At which biaxial strain in the (0001) plane does the strain normal to the plane of Si7SnC8 (P3m1) reach 0.531 %, to within 0.050 %? Calculations with r2SCAN in the unnamed code answer this. The choice is restricted to -2.4, -1.2, +1.2 and +2.4 %.

First run at +1.2 %: the result is −0.241 %. The value so far is too low. Since a crystal that is stretched in a plane usually gets thinner across it, the next setting is −1.2 %, on the side this points to. It gives 0.251 %. A straight line through the last two runs reaches the target at about −2.6 %. The nearest available setting, −2.4 %, gives 0.514 %. That meets the target of 0.531 % within the tolerance, so no further runs are needed.

Summary of every run, earliest first.

```
strain (%)	normal strain (%)
1.2	-0.241
-1.2	0.251
-2.4	0.514
```